Using PET-OMat-S+D3(BJ) in UPET 0.3.1, we went through 14 arsenic-doped crystals that contain sulfur one candidate at a time, looking for one with a substitution energy of 1.362 eV, within 0.100 eV.

For reference, the table below lists the change in volume per atom of each candidate, taken from earlier calculations.

```
candidate   crystal structure                                                                 defect  change in volume (%)
Ga2In2Se3S               P3m1                                             As-doped, cell of 32 atoms                   0.0
WTeS                    P-3m1  As-doped, −2.25% biaxial strain in the (0001) plane, cell of 24 atoms                  -0.5
CdS                  wurtzite                                             As-doped, cell of 36 atoms                   0.9
ZrHfSeS3                 P3m1                                             As-doped, cell of 24 atoms                   0.1
MgZn2SeS2                P3m1   As-doped, +1.5% biaxial strain in the (0001) plane, cell of 24 atoms                   0.2
HfSn3Se6S2               P3m1                                             As-doped, cell of 36 atoms                  -1.0
WMo3Se3S5                  Pm                                             As-doped, cell of 24 atoms                  -0.8
Hf2SeS3                  P3m1                                             As-doped, cell of 24 atoms                   0.2
TiSnSeS3                 P3m1                                             As-doped, cell of 24 atoms                  -1.2
WSnSeS3                  P3m1     As-doped, −1% biaxial strain in the (0001) plane, cell of 24 atoms                  -0.5
Ga3InSe3S                P3m1                                             As-doped, cell of 32 atoms                  -0.3
Mo2TeS3                  P3m1                                             As-doped, cell of 24 atoms                  -1.4
Hf3SeS5                  P3m1                                             As-doped, cell of 36 atoms                   0.3
ZrHf2Se4S2                 Cm                                             As-doped, cell of 27 atoms                   0.0
```

In earlier results for arsenic-doped crystals that contain sulfur, candidates with a larger change in volume per atom mostly also had a higher substitution energy, so we let the change in volume per atom steer the search.

Calculating As-doped WSnSeS3 first, we find a substitution energy of 1.169 eV. The value lies below the target, so we move to As-doped Ga3InSe3S, whose larger change in volume per atom of -0.3 % should help. It gives 1.390 eV. This meets the target of 1.362 eV within the tolerance, so the search ends with this crystal.